Which of the crystals that contain sulfur meets a target bulk modulus

Here the question is which of 14 crystals that contain sulfur reaches a bulk modulus of 61.52 GPa, within 1.00 GPa. We answer it by calculating one candidate after another with r2SCAN+D3(BJ) in the unnamed plane-wave code.

For each candidate, earlier calculations already provide the volume per atom. The following table summarises these values.

| candidate | volume per atom (Å³) |
|---|---|
| NbMo3S8 (Imm2) | 18.19 |
| NbMoS4 (P-6m2) | 18.65 |
| TaMoS4 (P-6m2) | 18.67 |
| Zn3TeS2 (I-4m2) | 21.98 |
| ZrHf2PtS8 (P-1) | 21.60 |
| CS2 (rutile) | 26.93 |
| WMoS4 (P-6m2) | 17.93 |
| Ga2SeS (Cm) | 23.04 |
| NbMoS4 (C2/m) | 18.67 |
| SiS2 (CdI2 type) | 18.11 |
| TiSn2Se2S4 (C2/m) | 22.98 |
| W2TeS3 (Pmn2_1) | 19.88 |
| Ga2SeS (P-6m2) | 23.03 |
| Hg3SeS2 (Imm2) | 26.73 |

The search draws on a trend among crystals that contain sulfur: in earlier results, those with a larger volume per atom mostly show a lower bulk modulus. For the first candidate, Ga2SeS (Cm), the calculation gives 32.98 GPa. The result falls short of the target. We turn to a crystal with a smaller volume per atom, WMoS4 with 17.93 Å³, and obtain 61.12 GPa. With this result, the search has found the crystal it looks for.